## Finding the biaxial strain in the (110) plane that gives AlP (zinc blende) the wanted in-plane stress

This entry searches for the biaxial strain in the (110) plane at which the in-plane stress of AlP (zinc blende) is −1.26 GPa, allowing 0.30 GPa. PBEsol calculations in GPAW supply the values. For reference, the settings that can be run are -1.6, -0.8, +0.8 and +1.6 %. Values in between cannot be computed directly.

Starting at −1.6 %, the calculation gives −2.81 GPa.

So far the result is too low. It is known that more stretching needs more tensile stress. That points to −0.8 % as the next setting, and it gives −1.40 GPa.

This meets the target of −1.26 GPa within the tolerance, which ends the search.